**ScTa2AlO8 (P2): reaching a set lattice parameter a by adjusting pressure**

My target is a lattice parameter a of 4.5769 Å for ScTa2AlO8 (P2), with a tolerance of 0.0020 Å. I vary the pressure and calculate each setting with LDA in SIESTA. For this question I am limited to the settings 0, 4, 8 and 12 GPa, and I cannot place runs between them.

At 0 GPa I get 4.6138 Å.

The value so far was too high. Since pressure usually shortens the lattice parameters, I moved to 8 GPa, on the side this points to, and obtained 4.5776 Å. This meets the target within the tolerance, so I concluded the search after two runs.